For Ti3GeO8 (Cm), the biaxial strain in the (100) plane giving a density of 4.20 g/cm³ within 0.01 g/cm³ is located with PBEsol calculations in VASP 6.6.1. Calculations can be carried out only at -3, -1.5, 0, +1.5 and +3 %.

At 0 %, a value of 4.25 g/cm³ is obtained. It is known that stretching a crystal usually lowers its density. With the current value too high, +3 % was therefore chosen next, and 4.15 g/cm³ was obtained. The linear estimate based on the last two runs is +1.5 %. Taking the nearest available setting, +1.5 %, yields 4.20 g/cm³. This is within the tolerance, and the search ends.